The question here concerns LaS (rock salt): for what biaxial strain in the (001) plane is its Drude plasma energy equal to 5.730 eV, within 0.010 eV? I address it with PBEsol, as implemented in GPAW 26.7.0. The available data are limited to the settings 0, +1, +2 and +3 %.

I started the search at 0 %, where the value comes out as 5.920 eV. I began at one end of the range of settings, and the result there was too high. All remaining candidates lie on the opposite side, so the second run uses +1 %. It gives 5.827 eV.

A straight line through the last two runs reaches the target at about +2.0 %. The nearest available setting is +2 %, and there I obtain 5.731 eV. The result falls within the tolerance, and three runs were enough to reach it.